We have 14 crystals of four elements. We want one with a mean nearest-neighbour distance of 2.4297 Å, give or take 0.0300 Å. Each candidate is calculated separately with PET-MAD-S 1.6 in UPET. Each candidate comes with a known mean atomic mass. The table shows these values.

```json
[
  {"candidate": "Ba2BiSbS6", "structure": "C2/m", "mean atomic mass (u)": 79.8},
  {"candidate": "Mg2Cd4Te5S", "structure": "Cm", "mean atomic mass (u)": 97.4},
  {"candidate": "Mg3Zn3SeS5", "structure": "P3m1", "mean atomic mass (u)": 42.4},
  {"candidate": "HfTaNb2N4", "structure": "P-6m2", "mean atomic mass (u)": 75.2},
  {"candidate": "WMoSi2Ge2", "structure": "Cmmm", "mean atomic mass (u)": 80.2},
  {"candidate": "TiVWC2", "structure": "R3m", "mean atomic mass (u)": 61.3},
  {"candidate": "HfTiNi2Sn2", "structure": "Pmn2_1", "mean atomic mass (u)": 96.9},
  {"candidate": "GeBi2Te3Se", "structure": "Imm2", "mean atomic mass (u)": 136.1},
  {"candidate": "Zn2GeSnO6", "structure": "C2/m", "mean atomic mass (u)": 41.8},
  {"candidate": "LaScAlN3", "structure": "P3m1", "mean atomic mass (u)": 42.1},
  {"candidate": "Zr2TiNbSi4", "structure": "Pmmm", "mean atomic mass (u)": 54.4},
  {"candidate": "Li4La4SiGe5", "structure": "Cm", "mean atomic mass (u)": 69.6},
  {"candidate": "Cd2HgTe2Se", "structure": "Imm2", "mean atomic mass (u)": 126.6},
  {"candidate": "GaSb2AsP2", "structure": "P3m1", "mean atomic mass (u)": 75.0}
]
```

Among crystals of four elements, earlier results link the two properties. A higher mean atomic mass mostly comes with a larger mean nearest-neighbour distance. That guides the next choice. We start with Zr2TiNbSi4. The result is 2.6374 Å. The result is too high, so the next mean atomic mass should be lower. Zn2GeSnO6 has 41.8 u. It gives 1.9094 Å. A linear estimate from the last two points says the mean atomic mass should be about 50.8 u. The closest remaining candidate is Mg3Zn3SeS5, with 42.4 u. Its result is 2.3906 Å. Start with the rule that guided the search. Combined with our results, it says the mean atomic mass should lie between 42.4 u and 54.4 u. Then compare that with the candidates still untried. There is no overlap. The nearest we came was 2.3906 Å, for Mg3Zn3SeS5. So we stop here without finding the crystal we wanted.